For C (diamond), the pressure that brings the elastic constant C44 to 533.50 GPa within 1.00 GPa was sought through calculations with PET-OMAD-S in UPET. Calculations can be performed only at the following settings: 0, 4, 8 and 12 GPa.

At 0 GPa, the first calculation yielded 523.44 GPa. Since the first run, at the outermost setting, gave too low a value, only one direction was left open. Accordingly, 4 GPa was examined next, and 532.96 GPa was obtained. With this, the target was reached to within the tolerance after two runs in total.